The objective is a minimum optical phonon frequency of 259.7 cm⁻¹ for Mg2Si (antifluorite), to within 0.5 cm⁻¹, by adjusting the strain along [111] under uniaxial stress. Each run is an r2SCAN calculation in VASP 6.6.1. Only the following settings can be evaluated: 0, +0.8, +1.6 and +2.4 %.

The search begins at +0.8 %, which gives 263.0 cm⁻¹. This is above the target. As a single run does not show in which direction to move, a second run is made at +2.4 %. It gives 256.6 cm⁻¹. Using a linear estimate from the last two runs, the target lies at about +1.63 %. The nearest available setting, +1.6 %, gives 259.8 cm⁻¹. The result is close enough to the target, and the search stops after three runs.

The table below lists each run described above, in the order performed.

| strain (%) | min. optical phonon at Γ (cm⁻¹) |
|---|---|
| 0.8 | 263.0 |
| 2.4 | 256.6 |
| 1.6 | 259.8 |